A search is made among 12 crystals of space group I-4m2 for a minimum direct gap of 1.17 eV, within 0.10 eV. One candidate at a time is calculated, with r2SCAN in the unnamed plane-wave code. Earlier calculations give the following values of volume per atom for the candidates.

```
candidate   volume per atom (Å³)
Ga3In2N5                  12.945
Al2In3N5                  13.321
Al2In3As5                 26.102
Hf2SiGeO8                 11.198
LuScV2O8                  12.240
MgZn4S5                   20.162
Al2In3P5                  23.534
Sc2GeTe4                  29.175
LaTaSiGeO8                12.186
Sc2GeTe2S2                25.234
Al2In3Sb5                 32.795
Ga2AgAsSe2                24.224
```

Among crystals of space group I-4m2, a larger volume per atom has mostly gone with a smaller minimum direct gap in earlier results. The choice is guided by this.

Ga3In2N5 is calculated first. Its minimum direct gap comes out as 0.86 eV. Since the last value falls short of the target, a candidate with a smaller volume per atom is chosen. LaTaSiGeO8 (12.186 Å³) gives 3.80 eV. Too high. Next comes LuScV2O8, whose volume per atom is larger (12.240 Å³). Result: 3.15 eV. Between 12.240 Å³ and 12.945 Å³ is where the volume per atom of the wanted crystal is expected to lie, according to the results obtained and the rule followed. No untried candidate is found there, so the search is ended without a match. Of the crystals computed, Ga3In2N5 came closest, at 0.86 eV. In total, three runs were made.